Among 11 crystals that contain hydrogen, one with a volume per atom of 9.84 Å³, within 0.30 Å³, is sought. Candidates are calculated one at a time with PBEsol in the unnamed plane-wave code.

The mean atomic mass of each candidate is already known and is listed below.

```json
[
  {"candidate": "TaHO3", "structure": "R-3c", "mean atomic mass (u)": 46},
  {"candidate": "GaHO2", "structure": "Pmn2_1", "mean atomic mass (u)": 26},
  {"candidate": "Li2AgHF2", "structure": "P-3m1", "mean atomic mass (u)": 27},
  {"candidate": "LiH", "structure": "rock salt", "mean atomic mass (u)": 4},
  {"candidate": "ZrHf2SnH8", "structure": "R-3m", "mean atomic mass (u)": 48},
  {"candidate": "LaY2H6F3", "structure": "R-3m", "mean atomic mass (u)": 32},
  {"candidate": "LiTaP3HO10", "structure": "C2", "mean atomic mass (u)": 28},
  {"candidate": "MgH2SeO5", "structure": "C2/c", "mean atomic mass (u)": 21},
  {"candidate": "LaH", "structure": "NiAs type", "mean atomic mass (u)": 70},
  {"candidate": "BaV2H2", "structure": "P-3m1", "mean atomic mass (u)": 48},
  {"candidate": "ZrHfH4", "structure": "R-3m", "mean atomic mass (u)": 46}
]
```

Since earlier results for crystals that contain hydrogen mostly pair a higher mean atomic mass with a larger volume per atom, the search is steered accordingly.

For ZrHfH4, the first candidate, the volume per atom comes out as 8.76 Å³. The result is too low, which points to a higher mean atomic mass. The next candidate is therefore ZrHf2SnH8, with a mean atomic mass of 48 u, and it gives 9.84 Å³. This is the crystal in question, and no further candidates need be examined.